To find a volume per atom of 24.99 Å³, within 1.00 Å³, among 12 crystals that contain iodine, we calculate the volume per atom of single candidates in turn, with SevenNet-0 in SevenNet. Before any calculation, we already know the mean atomic mass of each candidate, as listed below.

| candidate | mean atomic mass (u) |
|---|---|
| NaZnHI2 (Pmmm) | 68.64 |
| K2Au2I3Cl3 (Fmm2) | 95.92 |
| KSnI3 (cubic perovskite) | 107.70 |
| Ba6SiGeI4 (Fdd2) | 119.36 |
| NaIF2 (R-3m) | 46.97 |
| K2ReI6 (Fm-3m) | 113.98 |
| K3LaI6 (Fm-3m) | 101.76 |
| VCr2As2I2 (C2/m) | 79.80 |
| Cs2HfI6 (Fm-3m) | 133.97 |
| CuI (zinc blende) | 95.22 |
| Rb2HfI6 (Fm-3m) | 123.43 |
| Na2Li2I2O (I4/mmm) | 47.09 |

Among crystals that contain iodine, a higher mean atomic mass has mostly gone together with a larger volume per atom in earlier results, and this guides our choice. We begin with Na2Li2I2O, for which the calculation gives 22.78 Å³. The result is below the target. We therefore try NaZnHI2, with a higher mean atomic mass of 68.64 u, and obtain 24.74 Å³. This crystal meets the requirement, which completes the search.